The objective is to find, among 9 crystals of four elements, a crystal whose shear modulus is 32.06 GPa within 3.00 GPa. Each candidate is calculated separately with PBE in the unnamed code.

For each candidate, the mean nearest-neighbour distance is already known from previous calculations and is listed below.

| candidate | structure | mean nearest-neighbour distance (Å) |
|---|---|---|
| Mg2Al3InS8 | R-3m | 2.460 |
| Zr4TeS3O4 | R3 | 2.283 |
| MgHfAl2O6 | P4/mmm | 1.966 |
| Y2Sc6CN | Fm-3m | 2.514 |
| In8TeSeS6 | Cm | 2.581 |
| BaSrHf2O6 | P4/mmm | 2.253 |
| Ba2TiSnO6 | P4/mmm | 2.185 |
| Hf2SiSnO8 | Imm2 | 1.928 |
| SiGe3Sn3C | R3m | 2.287 |

The selection relies on a trend seen in earlier results for crystals of four elements: those with a larger mean nearest-neighbour distance mostly have a lower shear modulus.

For Ba2TiSnO6, the first candidate, the calculated shear modulus is 95.70 GPa. To lower the result, the next crystal has a larger mean nearest-neighbour distance: In8TeSeS6, at 2.581 Å. Its calculation gives 13.40 GPa. Using a linear estimate from the last two results, the target corresponds to a mean nearest-neighbour distance of about 2.491 Å. Y2Sc6CN is closest with 2.514 Å, and its calculation yields 23.06 GPa. A linear estimate from the last two results places the target near a mean nearest-neighbour distance of 2.452 Å. The closest remaining candidate is Mg2Al3InS8, at 2.460 Å. Its result is 32.57 GPa. This is the crystal that was sought, and the search ends.